Calculations with LDA in GPAW were run for SiGe2C (R3m) to find the thickness of a film with (11-20) faces giving a mean nearest-neighbour distance of 2.051 Å, within 0.004 Å. The available settings were 3.5, 5.3, 7.1 and 8.8 Å, and no runs were made at other values.

Starting at 3.5 Å, the calculation returned 1.978 Å. The opening run sat at one end of the range of settings, and its result was too low. That left settings on one side only, and the run at 7.1 Å that followed gave 2.054 Å. This was within the tolerance, and the search ended there.